## Searching crystals that contain oxygen for a given density

Among 15 crystals that contain oxygen, one with a density of 4.075 g/cm³ is sought, within 0.100 g/cm³. The density comes from PBE+D3(BJ) runs in VASP, one candidate after the other. The table lists the known mean atomic mass for each candidate.

| candidate | structure | mean atomic mass (u) |
|---|---|---|
| AlCuO2 | I-42d | 31 |
| Sc2HgTe2O2 | R3m | 83 |
| LiO8 | C2/m | 15 |
| Sr2CoBr2O2 | I4/mmm | 61 |
| AsPO4 | Pnma | 28 |
| MgZnO2 | Pm | 30 |
| Al3GaC2O2 | Pm | 26 |
| CdO | rock salt | 64 |
| ZrHfSe3O3 | Pm | 69 |
| LiLaSO | P4/nmm | 48 |
| CuSn2O3 | Cmm2 | 58 |
| Be3CdO4 | I-42m | 25 |
| MgTiO3 | P4mm | 24 |
| MgSnO3 | P4mm | 38 |
| CdCu2Sn3O6 | P4mm | 58 |

Earlier results for crystals that contain oxygen suggest that a higher mean atomic mass usually comes with a higher density. The search uses this. For CdCu2Sn3O6, the first candidate, the density comes out as 6.489 g/cm³. The result exceeds the target, so a crystal with a lower mean atomic mass follows. MgTiO3, with 24 u, gives 3.203 g/cm³. A linear estimate from the last two results gives a mean atomic mass of about 33 u. The closest remaining candidate is AlCuO2, with 31 u. It gives 4.619 g/cm³. A straight line through the last two results puts the target at a mean atomic mass of about 28 u. AsPO4 comes nearest among those left, at 28 u, and gives 3.681 g/cm³. Below the target. MgZnO2 has a higher mean atomic mass, 30 u, and gives 4.214 g/cm³. The search ends here without a match. Going by the results so far and the search rule, the wanted crystal should have a mean atomic mass between 28 u and 30 u. None of the untried candidates falls in that range. The closest result was that of MgZnO2, at 4.214 g/cm³.